On the biaxial strain in the (100) plane required for a given strain normal to the plane of BiSb3Te5Se (Cm)

At what biaxial strain in the (100) plane does the strain normal to the plane of BiSb3Te5Se (Cm) reach -2.819 %, to within 0.300 %? This question is addressed here by calculations with PBE+D3(BJ) in VASP. The set of settings at which calculations were possible is limited to -2.4, -1.2, +1.2 and +2.4 %.

The first calculation, at -2.4 %, gives 2.662 %. Given that the present result is too high, and given that a crystal that is stretched in a plane usually gets thinner across it, the appropriate next setting is -1.2 %. It gives 1.334 %.

The last two results, joined by a straight line, indicate a setting of about +2.6 %. The next run uses the closest available value, +2.4 %, and gives -2.642 %. This lies within the tolerance around the target of -2.819 %, and the search ends after three runs.